Selecting sheets that contain germanium by minimum direct gap

Which of 14 sheets that contain germanium has a minimum direct gap of 2.2 eV, within 0.1 eV? The minimum direct gap is calculated with rev-vdW-DF2 in VASP, one candidate at a time. Values of mean nearest-neighbour distance from earlier calculations are available for all candidates and are shown in the following table.

| candidate | form | mean nearest-neighbour distance (Å) |
|---|---|---|
| Sc2GeSe4 | single layer | 2.6334 |
| Ge5Sn3Se5S3 | single layer | 2.5595 |
| GeSb2Te4 | 2 layers | 2.9860 |
| GeSn3Se4 | single layer | 2.7537 |
| Ge5Sn3Se4S4 | 2 layers | 2.5377 |
| La2GeBr2 | single layer | 3.0704 |
| GeBi2Te4 | 2 layers | 3.0442 |
| GeTe | single layer | 2.7367 |
| GeC | parallel, C over C | 1.8652 |
| CdGeSe2 | single layer | 2.6064 |
| MgSi2GeO6 | 2 layers | 1.8243 |
| GeBiSbTe4 | 2 layers | 3.0239 |
| GeSnSeS | 3 layers | 2.5660 |
| ScGeBiTe4 | single layer | 2.9630 |

Earlier results for sheets that contain germanium show that those with a larger mean nearest-neighbour distance mostly have a smaller minimum direct gap. This guides the choice of candidates.

We start with Ge5Sn3Se4S4: 0.5 eV.

That is too low, so a crystal with a smaller mean nearest-neighbour distance comes next: MgSi2GeO6, with a mean nearest-neighbour distance of 1.8243 Å. It gives 2.2 eV.

This value matches the target of 2.2 eV within the tolerance, so the search ends with this crystal.